Target: an effective electron mass of 0.288 mₑ, within 0.030 mₑ, from a pool of 12 crystals of two elements. Each run covers one candidate, using GLLB-SC in GPAW. Prior to these calculations, each structure was relaxed using r2SCAN. Earlier calculations give the minimum direct gap of each candidate, listed below.

| candidate | structure | minimum direct gap (eV) |
|---|---|---|
| SiO2 | P6_422 | 9.98 |
| Cu2Se | Pn-3m | 3.26 |
| Ge3N4 | Fd-3m | 3.58 |
| Rb3Sb | P6_3/mmc | 2.00 |
| Sn3N4 | Fd-3m | 1.41 |
| SiSe2 | P6_222 | 2.04 |
| Al2Se3 | R3 | 2.74 |
| CsAu | CsCl type | 3.51 |
| CaO2 | I4/mmm | 5.44 |
| Ta2O5 | Pbam | 5.43 |
| PbCl2 | Pnma | 6.44 |
| NaF | rock salt | 12.52 |

Earlier results for crystals of two elements show that those with a larger minimum direct gap mostly have a larger effective electron mass. This guides the choice of candidates.

Starting from SiSe2, the calculated effective electron mass is 0.207 mₑ.

Since the result falls short, the next pick has a larger minimum direct gap: Al2Se3 at 2.74 eV, yielding 0.218 mₑ.

A straight line through the last two results puts the target at a minimum direct gap of about 7.19 eV. Of the candidates left, PbCl2 comes nearest with 6.44 eV, and it gives 0.956 mₑ.

The linear estimate from the last two results is a minimum direct gap of about 3.09 eV. Cu2Se, with 3.26 eV, is nearest among those left and gives 0.291 mₑ.

Here the search ends, since this is the crystal that was looked for.